We look for the strain along [111] under uniaxial stress at which SrSnO3 (cubic perovskite) has a volume per atom of 13.48 Å³. A result within 0.01 Å³ of this counts as a match. All runs use PBEsol in Quantum ESPRESSO. Before we look for an answer, keep in mind that calculations can only be run at a fixed set of settings, namely -2, -1, 0, +1 and +2 %.

Our first calculation is at 0 %, and the result is 13.40 Å³. Let us use what we know from physics. The current value is too low, and stretching a crystal usually gives it more volume. That points us toward +1 %, and the calculation gives 13.46 Å³.

The last step went the right way but not far enough, so the next run is at +2 %, further on. It gives 13.52 Å³. Here no available setting gives the target. The neighbouring settings +1 % and +2 % give results on either side of 13.48 Å³, yet both fall outside the tolerance. The nearest result comes from +1 %, which gives 13.46 Å³. If we draw a straight line between the two results, it meets the target at about +1.3 %.